# Finding a target bulk modulus among crystals that contain bismuth

Target: a bulk modulus of 39.3 GPa ± 5.0 GPa, among 11 crystals that contain bismuth. Each bulk modulus is calculated individually with PBEsol in VASP 6.6.1.

Earlier calculations give the following values of volume per atom for the candidates.

```
candidate             volume per atom (Å³)
Li6BiSb (R-3m)                      17.706
Al4Bi2SbAs (P-4m2)                  28.808
PbBi (WC type)                      30.113
TlBiTeSe (C2/m)                     31.017
K2NbBiO6 (Fm-3m)                    13.545
BiO2 (I4_1/amd)                     17.556
Ba2Mg4BiAs3 (Cm)                    28.079
NbVBi2O8 (I-4m2)                    14.907
B6Bi (R-3m)                         10.630
Rh2Bi (antifluorite)                19.129
SrCa2BiN (P4/mmm)                   24.523
```

In earlier results for crystals that contain bismuth, the bulk modulus is mostly lower where the volume per atom is larger. The search relies on this within these crystals.

For Ba2Mg4BiAs3, the first candidate, the calculated bulk modulus is 44.7 GPa. The result is above the target. We move to a larger volume per atom and try Al4Bi2SbAs (28.808 Å³), which gives 51.8 GPa. This runs against the rule of thumb. The result for Al4Bi2SbAs lies further from the target, so the volume per atom does not tell the whole story. Since the value is too high, we choose TlBiTeSe, whose volume per atom is larger at 31.017 Å³. The result is 38.2 GPa. This is the crystal the search was looking for.